This memo tracks a search over 12 crystals that contain tantalum. Target density of states near the Fermi level: 0.994 states/eV per atom, within 0.020 states/eV per atom. Runs use PBE in CP2K, one crystal at a time. Structures were not relaxed in these runs. They had been relaxed earlier with PBEsol.

Candidates and their known mean atomic mass:

\begin{tabular}{lrr}
\hline
candidate & structure & mean atomic mass (u) \\
\hline
TaGaN2 & P3m1 & 69.67 \\
TiTaGe2O6 & Fm-3m & 47.01 \\
ZrTaSiGe & Pmm2 & 93.22 \\
YTaSi2 & Pmc2\_1 & 81.51 \\
ScTaC2 & R-3m & 62.48 \\
TaNb3N4 & R-3m & 64.46 \\
Ta5Nb & Pmm2 & 166.28 \\
Ta2SiC & R-3m & 100.50 \\
Ta2Si3C5 & I-4m2 & 50.62 \\
Ta2GeC & R-3m & 111.64 \\
TiTaSi4 & F222 & 56.86 \\
TaNbCN & P3m1 & 74.97 \\
\hline
\end{tabular}

For crystals that contain tantalum, earlier results show a trend: those with a higher mean atomic mass mostly have a higher density of states near the Fermi level. The search uses this.

We start with YTaSi2. Result: 0.265 states/eV per atom. Too low. We choose Ta5Nb, with a higher mean atomic mass of 166.28 u. It gives 0.990 states/eV per atom. The target was 0.994 states/eV per atom. This crystal meets it, so the search stops.